## Biaxial strain in the (010) plane as a means to set the band gap of Si3Ge3N8 (Pm)

We determine, with PBEsol in VASP, the biaxial strain in the (010) plane at which Si3Ge3N8 (Pm) attains a band gap of 3.157 eV to within 0.020 eV. The accessible settings are restricted to -0.8, 0, +0.8 and +1.6 %.

The run at 0 % returns 3.293 eV.

Too high, but the trend is not yet known. A second run at -0.8 % yields 3.386 eV.

A straight line through the last two runs reaches the target at about +1.17 %. The nearest available setting, +0.8 %, gives 3.167 eV.

The result lies within tolerance, so the search stops after three runs.